The goal is a density of 8.70 g/cm³, to within 0.30 g/cm³, among 11 crystals that contain beryllium. Candidates are calculated one after another with PBE in VASP 6.6.1.

The candidates and their known mean atomic mass:

| candidate | mean atomic mass (u) |
|---|---|
| Zn4BeO (P3m1) | 47.8 |
| MgBe2Te2O (P4mm) | 52.3 |
| BeRh4W (F-43m) | 100.7 |
| Be6S (I4/mmm) | 12.3 |
| Be2S (P-6m2) | 16.7 |
| Be2Al5 (P4/mmm) | 21.8 |
| BeTe2 (Ibam) | 88.1 |
| Be7Te (P-6) | 23.8 |
| Be2S (P4/mmm) | 16.7 |
| Be3Te2Se (I-4m2) | 60.2 |
| Be3ReH (P4/mmm) | 42.9 |

In earlier results for crystals that contain beryllium, mean atomic masses and densities mostly rise together: a higher mean atomic mass, a higher density. The selection follows this trend.

Starting with MgBe2Te2O, the density comes out at 4.06 g/cm³. The value falls short of the target, so the next candidate has a higher mean atomic mass. BeTe2, at 88.1 u, gives 5.59 g/cm³. The result is below the target. We move to a higher mean atomic mass and take BeRh4W (100.7 u), which gives 11.30 g/cm³. No crystal was found. Judging by the results and the search rule, the mean atomic mass should lie between 88.1 u and 100.7 u, yet every remaining candidate falls outside this interval. Closest was BeRh4W, with 11.30 g/cm³.